Ti3IrSi4 (Pm): search over share of Si replaced by Bi for a target distance to the site's neighbours

Task: find the share of Si replaced by Bi at which the distance to the site's neighbours of Ti3IrSi4 (Pm) reached 2.930 Å, within 0.003 Å. Calculations were run with r2SCAN in the unnamed code. Settings available for the runs: 0, 6.25, 12.5 and 25 %. Nothing in between could be run.

The first run, at 6.25 %, gave 2.898 Å.

Too low. With only one point the direction was not known, so a second run followed at 25 %, giving 2.930 Å.

The search ended here, since the result was inside the tolerance. Total: two runs.